We want the density of SiGe3 (Cm) to be 4.758 g/cm³, within 0.060 g/cm³. The question is which share of Si replaced by Sn gives this. Calculations with PBEsol in GPAW 26.7.0 answer it. A calculation is possible at 0, 33.3, 66.7 and 100 %, but at no other setting.

Start with 66.7 %. The calculation returns 5.212 g/cm³. The value exceeds the target. A second point is needed to see the trend. At 100 % we get 5.446 g/cm³. By a linear estimate, the target is reached at about 2 %. We take 0 %, the nearest setting. The run gives 4.611 g/cm³. Now the target is bracketed by 0 % and 66.7 %. A run at 33.3 % gives 4.931 g/cm³. Compare the neighbouring settings 0 % and 33.3 %. One result lies above 4.758 g/cm³ and one below. Neither is within the tolerance, so no setting fits. The nearer result belongs to 0 %: 4.611 g/cm³. A straight line between them meets the target at about 15 %.